# Search over strain along [110] under uniaxial stress for a target band gap in BaSn2PbO6 (P4/mmm)

For BaSn2PbO6 (P4/mmm), the strain along [110] under uniaxial stress is adjusted until the band gap comes to 1.848 eV, within 0.010 eV. The band gap is calculated with r2SCAN in VASP. Runs are available only at -1.6, -0.8, 0, +0.8 and +1.6 %.

The first setting is 0 %. It gives 1.896 eV. The value is above the target. The direction is not yet known. A second run at +1.6 % gives 1.776 eV. From a straight line through the last two runs, the target lies at about +0.64 %. At +0.8 %, the nearest setting, the result is 1.842 eV. No further runs are needed. The tolerance is met.